Which of 10 crystals that contain palladium has a density of 5.4 g/cm³, within 0.2 g/cm³? To find out, we calculate the density of one candidate after another with PBE in VASP 6.6.1. For all candidates, the mean atomic mass is known in advance. The values are as follows.

```
candidate            mean atomic mass (u)
Pd3PtSe8 (P-1)                      95.51
Nb2PdSe4 (P-3m1)                    86.87
CoPdH2 (R-3m)                       41.84
Pd2Os (cubic Laves)                134.36
PdRuGe3 (P4/mmm)                    85.08
YPdF2 (P-3m1)                       58.33
Zr4PdGe (P4/mmm)                    90.66
TiPdSe4 (P-6m2)                     78.36
Pd3Sn (Cu3Au type)                 109.49
AgPd (WC type)                     107.15
```

The choice of candidates is guided by earlier results for crystals that contain palladium, in which a higher mean atomic mass mostly came with a higher density.

The first candidate is AgPd, and its density comes out as 10.8 g/cm³. That is above the target, so we choose YPdF2, whose mean atomic mass of 58.33 u is lower. It gives 5.3 g/cm³. This is the crystal that was looked for, so the search ends here.